**A crystal with the wanted mean nearest-neighbour distance among crystals of space group Amm2**

Using GPAW 26.7.0 with PBE, candidates among 13 crystals of space group Amm2 are calculated one by one until one has a mean nearest-neighbour distance of 2.9058 Å, within 0.0200 Å.

Candidates with their known mean atomic mass:

| candidate | mean atomic mass (u) |
|---|---|
| Nb2Co3Mo3 | 81 |
| Zn3BeTe4 | 89 |
| SrZrGaSb | 93 |
| Al4AsPN2 | 30 |
| HfTa3Si8 | 79 |
| Zr3HfSi8 | 56 |
| AlGaB2N4 | 22 |
| Pd4Si3Sn2 | 83 |
| Al4SbAs2P | 51 |
| Ba2CaSn3O9 | 54 |
| NiPd5Si2Ge | 80 |
| V3Ge4Pb | 81 |
| Zr2SnPbH6 | 51 |

Choice of candidate uses a trend from earlier results: among crystals of space group Amm2, those with a higher mean atomic mass mostly have a larger mean nearest-neighbour distance.

First candidate: Al4SbAs2P, with a mean nearest-neighbour distance of 2.4645 Å.

The result lies below the target. The next candidate therefore has a higher mean atomic mass: Pd4Si3Sn2, at 83 u, which gives 2.4862 Å.

The result is below target. Next comes SrZrGaSb, whose mean atomic mass is higher at 93 u, and it gives 2.9150 Å.

It meets the target of 2.9058 Å. This is the crystal sought.